Screening of crystals of space group P2 for a target band gap

A band gap of 1.952 eV, within 0.070 eV, is the target for a search among 11 crystals of space group P2. Each candidate is calculated in turn with PBE+D3(BJ) in GPAW 26.7.0. Listed below is the mean nearest-neighbour distance of every candidate, as known from earlier calculations.

```
candidate,mean nearest-neighbour distance (Å)
HfTiCl8,2.322
HfTiBr8,2.483
ZrBr2Cl2,2.471
ZrTiI8,2.718
YTaBr4Cl4,2.469
Al2AsPSe4S4,2.227
HfTiI8,2.713
ZrTiCl8,2.325
HfTiF8,1.887
ZrHfI8,2.774
TaSbCl8,2.368
```

For crystals of space group P2, earlier results indicate that the band gap is mostly smaller where the mean nearest-neighbour distance is larger. Candidates are chosen accordingly.

Calculation of the first candidate, ZrTiI8, yields 1.022 eV. With the result too low, HfTiBr8 is calculated next, as its mean nearest-neighbour distance of 2.483 Å is smaller. The value obtained is 1.718 eV. A straight line through the last two results puts the target at a mean nearest-neighbour distance of about 2.404 Å. Of the remaining candidates, TaSbCl8 comes nearest (2.368 Å) and gives 1.979 eV. This crystal is therefore the one sought, and the search ends after three runs.